## A crystal with a prescribed minimum direct gap from among crystals of three elements

Which of 14 crystals of three elements reaches a minimum direct gap of 3.410 eV, within 0.100 eV? To answer this, I computed the minimum direct gap of one candidate at a time with PBE in CP2K. All calculations start from structures that I relaxed previously with LDA. The mean atomic mass of each candidate is already known and is listed in the table below.

| candidate | mean atomic mass (u) |
|---|---|
| Al2CdS4 (I-4) | 42 |
| LaLuO3 (P3m1) | 72 |
| MgSiO3 (Pbcn) | 20 |
| HfTiO4 (Pmc2_1) | 48 |
| K2Ge2Se5 (C2/c) | 69 |
| ZnCdF4 (Cmmm) | 42 |
| Al3BN4 (P3m1) | 18 |
| TaNbO5 (Pm) | 51 |
| Al3GaO6 (R3) | 25 |
| WSb2O6 (Aea2) | 58 |
| ZrHfO4 (P2_1/c) | 56 |
| ZrGeO4 (P2_1) | 38 |
| K2PtS2 (Immm) | 67 |
| LaYO3 (P-3m1) | 55 |

Earlier results for crystals of three elements show that those with a higher mean atomic mass mostly have a smaller minimum direct gap. I used this trend to guide the choice of candidates.

The first candidate was K2PtS2, for which I obtained a minimum direct gap of 1.918 eV.

That is too low. Moving to a lower mean atomic mass, I calculated Al2CdS4, whose mean atomic mass is 42 u, and found 3.114 eV.

A linear estimate from the last two results places the target near a mean atomic mass of 36 u. The nearest remaining candidate is ZrGeO4, with 38 u, which gave 3.435 eV.

This crystal is therefore the one I was looking for.